**A search among crystals of space group Pmm2 that contain sulfur for a chosen minimum optical phonon frequency**

We looked for a crystal with a minimum optical phonon frequency of 39.98 cm⁻¹, within 3.00 cm⁻¹, among 10 crystals of space group Pmm2 that contain sulfur. Each candidate was calculated in turn with PET-MAD-S 1.6 in UPET 0.3.1.

For each candidate, the bulk modulus was available from previous calculations, as the table shows.

```
candidate,bulk modulus (GPa)
SrZr2PbS6,49.7
CdGeCS,92.1
Zn4TeSe2S,59.1
Hg4SeS3,51.7
ScCuSeS,68.5
ZnCdSeS,60.2
Zn3CdTe3S,48.2
MgGeCS,90.5
BeCdSeS,68.0
CdHg3Te3S,41.6
```

In choosing among the candidates, use was made of earlier results for crystals of space group Pmm2 that contain sulfur: those with a higher bulk modulus had mostly shown a higher minimum optical phonon frequency.

The first candidate was BeCdSeS, whose minimum optical phonon frequency came out at 86.31 cm⁻¹.

Since the result was too high, the search moved to Zn3CdTe3S, a crystal with a lower bulk modulus of 48.2 GPa. Its value was 41.02 cm⁻¹.

The search ended with Zn3CdTe3S, whose value of 41.02 cm⁻¹ was close enough to 39.98 cm⁻¹.